The question here is what biaxial strain in the (001) plane brings the volume per atom of ZnAl2O4 (spinel) to 9.375 Å³, to within 0.020 Å³. Calculations with rigid-ion Morse in LAMMPS 22 Jul 2025 answer it. For this check, the available settings are -3, -1.5, 0, +1.5 and +3 %, so the answer has to come from one of those.

Run 1 at 0 % comes out at 9.322 Å³. The value so far is too low. Since stretching a crystal usually gives it more volume, the next run goes to +1.5 %, which gives 9.412 Å³. This search ends without a match. The target, 9.375 Å³, falls between the results for the neighbouring settings 0 % and +1.5 %, and neither is close enough. +1.5 % comes nearest, with 9.412 Å³. A linear estimate puts the target at roughly +0.9 %.